One at a time, 13 crystals that contain gallium are calculated with vdW-DF-C09 in SIESTA until one reaches a density of 5.377 g/cm³, within 0.070 g/cm³. For guidance, the mean atomic mass of each candidate is given here.

| candidate | mean atomic mass (u) |
|---|---|
| YGa5N6 (Cm) | 43 |
| ZrGaIn7Se7 (P3m1) | 95 |
| GaS (R-3m) | 51 |
| GaSbTe3 (R3m) | 115 |
| GaSbI (P-3m1) | 106 |
| GaIn7GeSe7 (P3m1) | 94 |
| NaGaSe2 (R-3m) | 63 |
| Ga4Tl4Se7S (Pm) | 105 |
| GaIn3As2P2 (R3m) | 78 |
| AlGaIn3N5 (Cm) | 51 |
| GaSb (wurtzite) | 96 |
| MnGa2Hg2 (Fmmm) | 119 |
| GaIn4As5 (I-4) | 90 |

For crystals that contain gallium, earlier results show mean atomic mass and density mostly rising together. A higher mean atomic mass therefore points to a higher density. The first candidate is NaGaSe2, with a density of 4.758 g/cm³. The value falls short of the target, which points to a higher mean atomic mass. GaIn3As2P2, with 78 u, gives 4.971 g/cm³. A straight line through the last two results puts the target at a mean atomic mass of about 107 u. Of the remaining candidates, GaSbI comes nearest, at 106 u, and gives 5.989 g/cm³. Drawing a straight line through the two latest points gives a mean atomic mass near 89 u, so GaIn4As5 (90 u) is next. It gives 5.422 g/cm³. This crystal is the one sought, and the search ends.